### Search among crystals that contain sulfur for a given effective electron mass

An effective electron mass of 0.413 mₑ, with a tolerance of 0.010 mₑ, is to be found among 11 crystals that contain sulfur. Each candidate is calculated separately with r2SCAN in VASP.

The following table lists the previously calculated minimum direct gap of each candidate.

| candidate | structure | minimum direct gap (eV) |
|---|---|---|
| AlGaTeS2 | Imm2 | 2.509 |
| BeCd5Se3S3 | P3m1 | 1.227 |
| Pb4TeSe2S | P4/mmm | 0.393 |
| Mg2TeS | P4/mmm | 1.821 |
| ZnCuAgSiS4 | I-4 | 1.556 |
| BeIn2P2S | P-6m2 | 0.786 |
| Na4SeS | Amm2 | 2.188 |
| Cu2ZnSnS4 | I-4 | 0.506 |
| Mg2Hg2Te3S | Pmm2 | 0.765 |
| ZnS | R3m | 2.748 |
| BeS | wurtzite | 5.656 |

For crystals that contain sulfur, earlier results show that a larger minimum direct gap mostly goes with a larger effective electron mass. This was used to guide the choice.

ZnCuAgSiS4 was calculated first and gives 0.230 mₑ.

To bring the result up, ZnS was tried, having a larger minimum direct gap of 2.748 eV. It gives 0.196 mₑ.

Against expectation from minimum direct gap, the result for ZnS is further off. Thus minimum direct gap is not all that counts, and the search proceeds. As the result is below the target, BeS was chosen next for its larger minimum direct gap (5.656 eV). This gives 0.413 mₑ.

The search therefore stops here, since this is the crystal that was sought.